Goal: find the pressure at which the mean nearest-neighbour distance of Al3GaS4 (I-42m) reaches 2.3962 Å, within 0.0020 Å. Calculations with PBEsol in VASP. The grid of settings is fixed at 0, 2.5, 5 and 7.5 GPa, so every run has to use one of these.

Starting at 0 GPa: 2.4274 Å. As pressure usually brings the atoms closer together, a value that is too high calls for a step toward 5 GPa. That run gives 2.4044 Å. Straight-line estimate: 6.8 GPa. Next run at 7.5 GPa, the nearest available, returns 2.3958 Å. This result is close enough to 2.3962 Å, and the search ends.